Finding a wanted surface energy among films that contain tungsten

Which of 11 films that contain tungsten has a surface energy of 2.842 J/m², within 0.060 J/m²? Each candidate is calculated in turn. The calculations use PBE in Quantum ESPRESSO. Each candidate already has a calculated mean nearest-neighbour distance. The values are as follows.

```
candidate,crystal structure,film,mean nearest-neighbour distance (Å)
WP2(010),Cmc2_1,11.2 Å,2.291
WMo(110),CsCl type,4.5 Å,2.583
WP(100),Pnma,11.5 Å,2.461
Ta2WMo2(100),C2/m,6.5 Å,2.645
NbW2Mo3(010),Amm2,9.0 Å,2.695
TiWO5(100),Pmn2_1,9.5 Å,1.786
WMoSi4(100),C2/m,15.7 Å,2.576
Ta4WC5(100),I4/m,7.1 Å,2.093
TaW(110),CsCl type,6.9 Å,2.776
RuWO4(100),Cmmm,10.2 Å,1.929
AgW4(010),Fmmm,4.5 Å,2.622
```

The candidates are films that contain tungsten. For such films that contain tungsten, earlier results link a larger mean nearest-neighbour distance with a higher surface energy in most cases. The choice relies on this link. WP2(010) is calculated first. Its surface energy is 1.406 J/m². The value falls short. A larger mean nearest-neighbour distance should help. TaW(110) has 2.776 Å and gives 2.955 J/m². Linear estimate: the target lies at a mean nearest-neighbour distance of about 2.741 Å. Among those left, NbW2Mo3(010) is closest, with 2.695 Å. It gives 2.880 J/m². The match is found. The search ends here, after three runs.